This section seeks, among 10 crystals of four elements, one whose effective hole mass is 2.4 mₑ within 0.1 mₑ. Each candidate is calculated in turn with PBE in VASP.

From earlier calculations, the band gap is available for every candidate. These values appear in the table that follows.

```
candidate    structure  band gap (eV)
LaScAl2O6       P2_1/c            3.8
Ba3SrNb2O9    P6_3/mmc            3.4
Cs4Sn3PbI12       I4/m            0.9
Mg2ZrSnS6           R3            0.9
Rb2PdBiAs         Amm2            0.4
CsRbSc2Se4        C2/m            1.4
CsLiTa2O6         Amm2            2.8
ZnSn3Te3Se         R3m            0.3
TiTaAlO6        P4_2nm            2.0
Al4Sb2AsP         Fmm2            0.8
```

Within crystals of four elements, earlier results show that the effective hole mass is mostly larger where the band gap is larger. This tendency guides the selection. A first calculation for CsLiTa2O6 yields 1.7 mₑ. Next comes LaScAl2O6, chosen for its larger band gap of 3.8 eV because the last result was too low, and it yields 2.5 mₑ. This crystal is therefore the one that was sought.